This search looks through 11 crystals of space group P3m1 for a band gap of 3.71 eV, within 0.20 eV. I ran PBEsol calculations in VASP for one candidate after another.

The table below lists the mean atomic mass of each candidate, which was already known.

```
candidate  mean atomic mass (u)
ZnCd7S8                   69.30
GaInN2                    53.14
Al7GaN8                   23.17
GaIn7N8                   61.59
Mg2SO                     24.17
GaAlN2                    31.18
ScAl2As3                  53.95
Ti3Al                     42.65
Ga7InN8                   44.68
MgSe                      51.64
SrCl2                     52.84
```

Earlier results for crystals of space group P3m1 link the two properties: a higher mean atomic mass mostly means a smaller band gap. I pick the candidate accordingly.

My first calculation was for Ti3Al. It gave 0.00 eV.

The result is below the target. Next came Mg2SO, with a lower mean atomic mass of 24.17 u, which gave 1.46 eV.

Since the value falls short of the target, I took Al7GaN8, whose mean atomic mass is lower at 23.17 u. The result was 3.78 eV.

With this result inside the tolerance, I have found the crystal, after three runs.